Among 15 crystals that contain yttrium, I searched for the one whose band gap is 2.954 eV, with a tolerance of 0.100 eV. I calculated the band gap for each candidate in turn using PBEsol in SIESTA. The following table shows the formation energy of the candidates, as known from earlier calculations.

```
candidate,structure,formation energy (eV/atom)
LaY2ScO6,P3m1,-3.6097
YSc2InN4,P2/m,-1.6512
YSi,Cmcm,-0.9589
Y2CuO4,I4/mmm,-2.8594
YPb3S4,Pm-3m,-0.9222
BaYMnCuO5,P4mm,-2.4200
LuY2ScO6,P-6m2,-3.7015
Y2ScAlO6,P4/mmm,-3.3172
Y2Al3GaN6,P1,-1.5315
YInN2,R-3m,-1.1087
YBi2,Cmce,-0.6237
YSc3AlN5,Cm,-2.0098
Y3Si6N11,P4bm,-1.6521
YSc2GaSiO8,Cm,-3.0772
YGa2InN4,I-4m2,-0.6591
```

For crystals that contain yttrium, earlier results suggest that the band gap is mostly smaller when the formation energy is higher. I used this rule to pick candidates.

For BaYMnCuO5, the first candidate, I got a band gap of 0.000 eV. This was too low, so I chose a crystal with a lower formation energy next: LuY2ScO6, whose formation energy is -3.7015 eV/atom. It gave 3.012 eV. That meets the target of 2.954 eV within the tolerance, so this is the crystal I wanted, found after two runs.